The question for this entry: at which biaxial strain in the (100) plane does the volume per atom of ThRh2Si2 (I4/mmm) reach 16.819 Å³, within 0.030 Å³? We answer it with r2SCAN calculations in the unnamed code. Calculations can be done at -1.2, 0, +1.2 and +2.4 %, and at no other setting.

A first calculation at 0 % yields 17.050 Å³. The current result is too high. It helps to recall that stretching a crystal usually gives it more volume. Following that, we moved to -1.2 %, with a result of 16.826 Å³. This is close enough to the target of 16.819 Å³, and the search stops after two runs.